The aim here is to find the biaxial strain in the (0001) plane for which Al2PN (P3m1) has a mean nearest-neighbour distance of 2.0258 Å, to within 0.0006 Å. Calculations were carried out with VASP 6.6.1 at the PBEsol level. Runs are available at -1, -0.5, 0, +0.5 and +1 % and at no other settings.

Starting at 0 %, we obtain 2.0246 Å. The current value is too low. As stretching a crystal usually moves its atoms apart, the appropriate next setting is +0.5 %, and this yields 2.0275 Å. The search ends without a setting inside the tolerance. The results for 0 % and +0.5 %, which are neighbours in the list of available settings, bracket the target of 2.0258 Å. The nearer result is that for 0 %, namely 2.0246 Å, and a straight line between the two would meet the target at about +0.21 %.